Here we search 14 crystals that contain manganese for a density of 11.6 g/cm³, allowing 0.3 g/cm³ either way. Every calculation is an r2SCAN run in the unnamed code, made for one candidate before moving on. We start from the following table, which gives the known mean atomic mass of each candidate.

\begin{tabular}{lr}
\hline
candidate & mean atomic mass (u) \\
\hline
MnAlFe2 (Heusler) & 48 \\
SrMn2BiO6 (I4mm) & 50 \\
La2MnNiO6 (R-3) & 49 \\
Mn4Co3Pt (P4/mmm) & 74 \\
Mn2C (I4/mcm) & 41 \\
MnNi2Ge (Heusler) & 61 \\
Mn4Co3Pd (P4/mmm) & 63 \\
TiMnIrGe (F-43m) & 92 \\
V2MnCoSb2 (R3m) & 77 \\
Sr2MnO3 (Immm) & 46 \\
TaMn2 (P6\_3/mmc) & 97 \\
MnCoRhGe (F-43m) & 72 \\
MnFeNiPt (Pmm2) & 91 \\
MnTe (zinc blende) & 91 \\
\hline
\end{tabular}

Among crystals that contain manganese, a higher mean atomic mass has mostly gone with a higher density in earlier results, and this guides which candidate to try. We begin with MnCoRhGe, and its density is found to be 9.4 g/cm³. The target has not been reached, and so the next choice is MnFeNiPt, with a higher mean atomic mass (91 u). This gives 11.4 g/cm³. This crystal is therefore the one we wanted, found after two runs.